Locating a crystal with a chosen elastic constant C11 among crystals of two elements

The question is which of 11 crystals of two elements has an elastic constant C11 of 175.18 GPa, within 9.00 GPa. We calculate the elastic constant C11 for one candidate at a time, with CHGNet 0.3.0 in the chgnet package.

Earlier calculations already give the volume per atom for every candidate. These values are collected in the following table.

| candidate | volume per atom (Å³) |
|---|---|
| ScAl2 (cubic Laves) | 18.10 |
| Mg2Cu (antifluorite) | 20.23 |
| LuIn3 (Cu3Au type) | 24.46 |
| SnSe (rock salt) | 27.84 |
| BP (wurtzite) | 11.69 |
| CdTe (zinc blende) | 36.51 |
| Mg2Pd (antifluorite) | 21.31 |
| RuSi (P2_13) | 13.13 |
| HfO2 (P4_2/mnm) | 12.72 |
| WP (WC type) | 14.45 |
| VN (rock salt) | 8.78 |

The choice is guided by earlier results for crystals of two elements. In those, crystals with a larger volume per atom mostly show a lower elastic constant C11. Run 1: LuIn3, which gives 62.54 GPa. We are below the target and go to a smaller volume per atom: the calculation for WP, with a volume per atom of 14.45 Å³, yields 211.83 GPa. Linear estimate from the last two points: a volume per atom of about 16.91 Å³. The closest remaining candidate is ScAl2, at 18.10 Å³, and it yields 82.95 GPa. After three runs, the search comes to an end without finding the crystal. With a target of 175.18 GPa, the results and the guiding rule narrow the volume per atom to the range from 14.45 Å³ to 18.10 Å³. None of the candidates not yet computed lies inside it. The result closest to the target was that of WP, at 211.83 GPa.